Here we search 10 crystals that contain aluminium for an effective electron mass of 0.44 mₑ, allowing 0.01 mₑ. The calculations use PBE in the unnamed code and treat one candidate at a time. Before starting, it helps to recall the band gap of the candidates, known from earlier calculations:

| candidate | structure | band gap (eV) |
|---|---|---|
| AlGaAg2Te4 | I-4 | 0.574 |
| AlBAsN | P3m1 | 0.377 |
| Al2CS | R3m | 0.920 |
| ScAl2GaO6 | R3 | 4.467 |
| ScAlGa2In2N6 | Cm | 1.208 |
| K4Na2Al2AsP3 | Cm | 1.369 |
| ScAl2GaO6 | P2_1/c | 2.619 |
| Hf2AlCuO6 | R3 | 1.756 |
| Al2P3H3O9 | P6_3/m | 6.260 |
| AlIn2N3 | C2/m | 0.485 |

Among crystals that contain aluminium, a larger band gap has mostly gone together with a larger effective electron mass in earlier results. This helps us decide which candidate to try next. Our starting candidate is AlGaAg2Te4. Its effective electron mass turns out to be 0.07 mₑ. This is too low, so we turn to a crystal with a larger band gap: ScAl2GaO6 (P2_1/c), whose band gap is 2.619 eV. It gives 0.38 mₑ. That lies below the target, so we look for a larger band gap. The choice is ScAl2GaO6 (R3), whose band gap is 4.467 eV, and the result is 0.44 mₑ. This is close enough to the target, so we have found the crystal in question.